### Pressure as a means of setting the lattice parameter a of ZrHfTi2Si4 (Pmmm)

The question addressed here is what pressure gives ZrHfTi2Si4 (Pmmm) a lattice parameter a of 3.6667 Å, allowing a deviation of 0.0040 Å. It is answered by calculations with PBEsol in VASP. Results can be obtained at 0, 3, 6 and 12 GPa, but not at intermediate or further settings.

The value obtained at 0 GPa, the starting point, is 3.7409 Å. The result up to this point is too high. Given that pressure usually shortens the lattice parameters, the setting 3 GPa is taken next, and it gives 3.7205 Å. According to a straight line through the last two values, the target should be met at roughly 10.9 GPa. The run at 12 GPa, the nearest setting available, gives 3.6687 Å. This result is close enough to the target, within the stated tolerance, and the search ends at this point.